# Finding the biaxial strain in the (110) plane at which HfTi2Si2 (I4/mmm) reached a chosen density

I wanted to know at which biaxial strain in the (110) plane the density of HfTi2Si2 (I4/mmm) would come to 6.44 g/cm³, within 0.02 g/cm³. This was worked out with PBE calculations in VASP 6.6.1. Because runs were possible at -2.4, -1.2, 0, +1.2 and +2.4 % only, the search was restricted to this set of settings.

I started at 0 %, which gave 6.63 g/cm³. At this point the value was too high. From physics, stretching a crystal usually lowers its density. Following this, +1.2 % was run next and gave 6.53 g/cm³. A linear estimate from the last two runs put the target at about +2.3 %. The closest setting available was +2.4 %, and the run there gave 6.44 g/cm³. As this was close enough to 6.44 g/cm³, the search was finished.